Target: an effective hole mass of 0.333 mₑ, with a tolerance of 0.020 mₑ, from a pool of 12 crystals of space group I-4m2 that contain sulfur. We calculate candidates one by one with PBE in Quantum ESPRESSO 7.5. Earlier calculations give the band gap of each candidate. The table below lists them.

```
candidate   band gap (eV)
Zn5Te2S3              1.0
Mg5TeSe2S2            1.8
Cd5Te2S3              0.4
Zn5TeS4               0.9
TiSnS4                0.5
Mg5Te2S3              1.9
Cd5TeSe2S2            0.4
Zn5Te2SeS2            0.9
Zn5Se3S2              1.4
Zn4HgS5               1.2
Zn4CdS5               1.7
Mg5Te2SeS2            1.9
```

For crystals of space group I-4m2 that contain sulfur, earlier results point to a pattern: when the band gap is larger, the effective hole mass is mostly larger as well. We choose candidates with that in mind.

First up is Mg5Te2S3, which gives 0.720 mₑ.

Too high. We move to a smaller band gap and take Zn4HgS5, with 1.2 eV, which gives 0.335 mₑ.

The search stops with this crystal, since it is the one we were looking for.